At which biaxial strain in the (111) plane does the density of CaS (rock salt) reach 2.564 g/cm³, give or take 0.006 g/cm³? Calculations with PBE in VASP 6.6.1 can answer that. The possible settings are -1.2, 0, +1.2 and +2.4 %. Runs at other values are not an option.

To begin with, a run at -1.2 % gives 2.606 g/cm³. Physics gives a clear hint here, since stretching a crystal usually lowers its density. As the value so far is too high, the next step is 0 %, which yields 2.565 g/cm³. That is close enough, and the search ends.